We want the strain along [110] under uniaxial stress at which the transverse strain of PbCl2 (fluorite) comes to −0.528 %, give or take 0.100 %. Calculations with MACE-MPA-0 in MACE should tell us. For this study, runs are limited to -3, -1.5, +1.5 and +3 %, with nothing in between.

The first run, at +3 %, gives −1.127 %. So far the result is too low. We know that a crystal that is stretched in one direction usually shrinks across it, so that points to −1.5 % as the next setting. It gives 0.620 %. From the last two runs, a linear estimate lands at about +1.5 %. The closest setting we can use is +1.5 %. Result: −0.583 %. Good enough: it is inside the tolerance band around −0.528 %, so no further runs are needed.

The runs described above are gathered in the following table, listed in the order they were run.

| strain (%) | transverse strain (%) |
|---|---|
| 3 | −1.127 |
| −1.5 | 0.620 |
| 1.5 | −0.583 |